Calculations with SevenNet at the SevenNet-0 level were used to find the pressure for which the mean nearest-neighbour distance of HfW3Mo2N6 (P-3m1) lies within 0.0010 Å of 2.1748 Å. Only a fixed set of settings could be run, namely 0, 4, 8 and 16 GPa.

At 0 GPa, the first calculation yielded 2.2018 Å. The last result was too high, and because pressure usually brings the atoms closer together, the following run used 8 GPa. It returned 2.1873 Å. According to a linear estimate, the target lies at about 14.9 GPa. The run at 16 GPa, as close to this as the settings allow, gave 2.1750 Å. With this value inside the tolerance, I ended the search, having made three runs.